Which of 12 crystals of space group R3m has a mean nearest-neighbour distance of 2.68 Å, within 0.02 Å? We calculated the mean nearest-neighbour distance with r2SCAN in VASP 6.6.1, one candidate at a time.

The following table gives the known mean atomic mass of each candidate.

\begin{tabular}{lr}
\hline
candidate & mean atomic mass (u) \\
\hline
HgPbTeS & 141.9 \\
SnPbTeS & 121.4 \\
La2CeIr9 & 179.0 \\
ZnAlPS & 38.8 \\
Mg2SeS & 39.9 \\
AlGa6As5P2 & 63.0 \\
CuGeBiSe & 106.0 \\
HfNbSiC & 77.9 \\
Ge2Sn3C3 & 67.2 \\
HgCdSe2 & 117.7 \\
TiNbPb2O6 & 65.1 \\
Al2GaInSb4 & 90.7 \\
\hline
\end{tabular}

Earlier results establish a tendency within crystals of space group R3m: those with a higher mean atomic mass mostly have a larger mean nearest-neighbour distance. The candidates were chosen with this in mind.

1. We began with HgPbTeS, for which the mean nearest-neighbour distance is 2.74 Å.
2. The value lies above the target. The next candidate, SnPbTeS, has a lower mean atomic mass of 121.4 u and gives 2.99 Å.
3. The value for SnPbTeS departs further from the target, against the expected trend, so the mean atomic mass evidently does not determine the outcome alone. Since the result is too high, Ge2Sn3C3, whose mean atomic mass is lower at 67.2 u, was calculated next, giving 2.17 Å.
4. Fitting a straight line to the last two points, the target corresponds to a mean atomic mass near 100.9 u. CuGeBiSe, at 106.0 u, is the nearest candidate left and yields 2.49 Å.
5. Linear estimation from the two most recent results points to a mean atomic mass of about 129.0 u. Among the remaining crystals, HgCdSe2, with 117.7 u, is closest and gave 2.67 Å.

This crystal thus satisfies the target of 2.68 Å within the tolerance and is the one sought.